# Thickness of a film with (100) faces needed for a given mean nearest-neighbour distance of AlAg8 (I4/mmm)

This search looks for the thickness of a film with (100) faces at which AlAg8 (I4/mmm) has a mean nearest-neighbour distance of 2.7792 Å, within 0.0010 Å. Each run uses PBEsol in the unnamed code. Runs are available only at 4.3, 8.5, 12.8 and 17.1 Å.

The first run, at 12.8 Å, gives 2.7871 Å. The result is too high. To learn the direction, a second run is made at 17.1 Å. It gives 2.7935 Å. The value moved away from the target. So the next run is at 8.5 Å, in the other direction. It gives 2.7797 Å. This is within the tolerance of the target, so the search stops.